## A screen of crystals that contain arsenic for a given Young's modulus

Which of 9 crystals that contain arsenic has a Young's modulus of 76.80 GPa, within 3.00 GPa? We calculate the Young's modulus for one candidate at a time, with PET-OMat-S in UPET 0.3.1. The table shows the mean nearest-neighbour distance for each candidate. These values come from earlier calculations.

| candidate | mean nearest-neighbour distance (Å) |
|---|---|
| KMgAs (P4/nmm) | 2.9908 |
| Ga2In2As3P (Pmm2) | 2.5213 |
| ZnSiSbAs (C2) | 2.4868 |
| AlGaIn2Sb2As2 (Pmm2) | 2.6197 |
| Al2Ga4As3P3 (P1) | 2.4091 |
| Cs6AsP (P-6m2) | 3.6887 |
| Hg2GeSnAs4 (I-4) | 2.5698 |
| Al5As3P2 (R3m) | 2.4261 |
| Na2CoNiAs2 (P-4m2) | 2.5905 |

Among crystals that contain arsenic, a larger mean nearest-neighbour distance mostly goes with a lower Young's modulus. Earlier results show this. It guides our choice. We start with Hg2GeSnAs4. The result is 57.48 GPa. This is too low. So we pick a crystal with a smaller mean nearest-neighbour distance: Al2Ga4As3P3, with 2.4091 Å. It gives 106.52 GPa. A linear estimate through the two most recent results gives a mean nearest-neighbour distance of about 2.5065 Å. Of the candidates still available, Ga2In2As3P lies nearest at 2.5213 Å, and its result is 78.74 GPa. This crystal meets the target of 76.80 GPa. The search ends after three runs.